**Finding the biaxial strain in the (0001) plane at which WMoN2 (P3m1) reaches a target mean nearest-neighbour distance**

Sought: the biaxial strain in the (0001) plane that brings the mean nearest-neighbour distance of WMoN2 (P3m1) to 1.987 Å, within 0.001 Å. Each run uses PBE in Quantum ESPRESSO 7.5. The choice is limited to -1.2, 0, +1.2 and +2.4 %, since calculations are possible at these settings and at no others.

A first run at +1.2 % yields 1.989 Å.

The value is too high. One run gives no direction, so the next run is at +2.4 %, giving 1.984 Å. The search ends without a match. The target of 1.987 Å lies between the results for +1.2 % and +2.4 %, which are adjacent settings, yet both miss the tolerance. Of the two, +1.2 % comes closest with 1.989 Å. Linear interpolation puts the target near +1.7 %.